Goal: a mean nearest-neighbour distance of 2.5981 Å for LuYCl6 (single layer), within 0.0008 Å, by adjusting the biaxial strain in its plane. Calculations: PBEsol, the unnamed code. I have 0, +0.75, +1.5 and +3 % to choose from when setting up runs, and nothing in between.

I started at 0 %, which gives 2.5815 Å.

The result so far is too low. Since stretching a crystal usually moves its atoms apart, I moved to +1.5 %, which gives 2.5892 Å.

The linear estimate from the last two points is about +3.23 %. I ran the closest available setting, +3 %, and got 2.5978 Å.

This lies within the tolerance, which ends the search after three runs.